## Pressure as a control on the density of TlBiS2 (R-3m)

At which pressure would the density of TlBiS2 (R-3m) come to 8.22 g/cm³, within 0.04 g/cm³? We answered this with PET-OMAD-S runs in UPET. Runs were possible only at 0, 2, 4 and 6 GPa.

We started at 2 GPa, which gave 7.94 g/cm³. The value was too low. Since pressure raises the density, the next run used 6 GPa, which gave 8.47 g/cm³. From a straight line through the last two points, the target lay at about 4.1 GPa. The run at 4 GPa, the nearest setting, gave 8.23 g/cm³. This met the target of 8.22 g/cm³ within the tolerance after three runs in total.